The task here is to find the share of O replaced by Se at which Li2O (antifluorite) has a density of 2.88 g/cm³, allowing 0.02 g/cm³ either way. The calculations use PBEsol in VASP. The settings at which I am able to carry out runs are 0, 25, 75 and 100 %.

I start with a run at 25 % and obtain 2.45 g/cm³.

The value is too low. With only one run I cannot tell in which direction to move, so I try 75 % next and obtain 2.87 g/cm³. This is within the tolerance, so the search ends here.